This example asks at which strain along [010] under uniaxial stress the minimum direct gap of Sc2In2P3F3 (C2) equals 1.370 eV, to within 0.006 eV. We answer it by calculations in VASP 6.6.1 with HSE06. Calculations are available only at the following settings: -3, -1.5, 0, +1.5 and +3 %.

A first run at +3 % yields 1.434 eV. Since the first run already sat at one end of the range of settings and its value was too high, the remaining candidates all lie on one side of it. Of these, +1.5 % comes next, and it gives 1.404 eV. If we draw a straight line through the last two results, it meets the target near −0.2 %. We run at 0 %, the closest setting available, and obtain 1.373 eV. This lies close enough to the target, and we stop here.